Finding a crystal with a given maximum zone-centre phonon frequency without LO shift among crystals that contain strontium

Calculations with SevenNet-l3i5 (SevenNet) were run on one candidate after the other to find which of 10 crystals that contain strontium has a maximum zone-centre phonon frequency without LO shift of 597.44 cm⁻¹, with a tolerance of 20.00 cm⁻¹.

From earlier calculations, the volume per atom is already known for every candidate. These values are collected below.

```
candidate            volume per atom (Å³)
Sr2HfPbO6 (Fm-3m)                   14.90
Sr2NbAsO6 (P4/mmm)                  13.62
Sr2NbPO6 (P4/mmm)                   12.56
SrCaSn2Se6 (P4/mmm)                 28.99
Sr2NbSbO6 (P4/mmm)                  14.52
Sr2ScNbO6 (I4/m)                    13.55
Sr2Cu2SeSF2 (P4mm)                  17.91
SrCoNiAs2 (I-4m2)                   18.24
Sr2RuSnO6 (C2/m)                    13.27
Sr3Si2P4 (C2/c)                     25.22
```

Since, for crystals that contain strontium, a larger volume per atom has mostly been found together with a lower maximum zone-centre phonon frequency without LO shift, this trend served as a guide for the choice.

To begin, Sr3Si2P4 is taken, giving a maximum zone-centre phonon frequency without LO shift of 432.46 cm⁻¹. Since the value is below the target, the next choice is SrCoNiAs2, whose volume per atom is smaller at 18.24 Å³. The result is 210.44 cm⁻¹. The result for SrCoNiAs2 moved away from the target, contrary to the rule of thumb, so the volume per atom is evidently not all that counts. Since the value is below the target, the next choice is Sr2NbPO6, whose volume per atom is smaller at 12.56 Å³. The result is 607.12 cm⁻¹. This matches 597.44 cm⁻¹ within the tolerance, and the search ends with this crystal.